### Candidates among crystals that contain magnesium for a wanted band gap

The target was a band gap of 1.8 eV, within 0.1 eV. The candidates were 12 crystals that contain magnesium. I calculated one at a time, with PBEsol in the unnamed code.

The table lists the formation energy of every candidate. These values come from earlier calculations.

| candidate | structure | formation energy (eV/atom) |
|---|---|---|
| MgNi2Te3 | P6_322 | -0.24 |
| Mg3ZnO4 | Cmmm | -2.42 |
| MgHgS2 | I-42d | -0.81 |
| MgZn2CdTe4 | Pm | -0.48 |
| MgCd5Te4Se2 | P3m1 | -0.50 |
| MgTa3 | Pm-3n | 0.36 |
| Mg4CdS5 | R3m | -1.26 |
| MgVO3 | Cmcm | -2.57 |
| Mg4CdSe2S3 | R3m | -1.18 |
| CaNdMg4 | F-43m | -0.08 |
| Mg2Zn3TeSe4 | R3m | -0.77 |
| Mg2SiGeN4 | I-4 | -0.95 |

The choice follows a trend seen for crystals that contain magnesium: where the formation energy is higher, the band gap is mostly smaller. The first candidate was MgTa3. Its band gap came out at 0.0 eV. That falls short. A crystal with a lower formation energy should help, so I ran Mg2SiGeN4, whose formation energy is -0.95 eV/atom. It gave 3.4 eV. A straight line through the last two results puts the target at a formation energy of about -0.33 eV/atom. Of those left, MgNi2Te3 comes nearest, at -0.24 eV/atom. It gave 0.0 eV. A linear estimate from the last two results points to a formation energy near -0.62 eV/atom. The closest remaining candidate is MgCd5Te4Se2 (-0.50 eV/atom). The result was 0.4 eV. That is too low, so I picked a crystal with a lower formation energy: MgHgS2, at -0.81 eV/atom. It gave 1.2 eV. I stopped the search after five runs. We were aiming at 1.8 eV, and the crystal did not turn up. From the results and the search rule, its formation energy should be between -0.95 eV/atom and -0.81 eV/atom. There is no untried candidate in that range. The nearest result was for MgHgS2, at 1.2 eV.